The task is to find the share of Sb replaced by Nb at which Sb2O5 (Cmcm) has a volume per atom of 14.39 Å³, to within 0.04 Å³. Calculations with SevenNet-0, run in SevenNet, are used for this. For this question, the available settings are 0, 25, 50 and 75 % only.

The first run, at 75 %, gives 14.83 Å³. An extreme setting was used first, and the value it produced is above the target. Because no setting lies further out, the search proceeds inward to 50 %, which gives 14.67 Å³. The last two results, joined by a straight line, meet the target at about 6 %. At 0 %, the available setting closest to this, the result is 14.29 Å³. The target lies between the results at 0 % and 50 %, so the next run is at 25 %, between the two. It gives 14.47 Å³. No setting meets the target. The target of 14.39 Å³ lies between the results for 0 % and 25 %, which are neighbouring settings, but neither result is within the tolerance. The closest is 25 %, with 14.47 Å³. A straight line between the two results reaches 14.39 Å³ at about 14 %.